A series of PBE+D3(BJ) calculations with GPAW was used to identify the biaxial strain in the (100) plane at which the band gap of WMoSe4 (Pmma) comes to 0.818 eV, within 0.005 eV. Calculations are available only at the following settings: -2, -1, 0, +1 and +2 %.

We began at 0 %, which yields 0.752 eV. This is too low, and since the direction of change is not yet known, a second run was made at +2 %. It gives 0.712 eV. The previous change moved the value away from the target. A run on the opposite side, at −1 %, yields 0.780 eV. A linear estimate from the last two results places the target near −2.7 %. At the closest available setting, −2 %, we obtain 0.815 eV. With the target of 0.818 eV reproduced within the tolerance, the search is complete.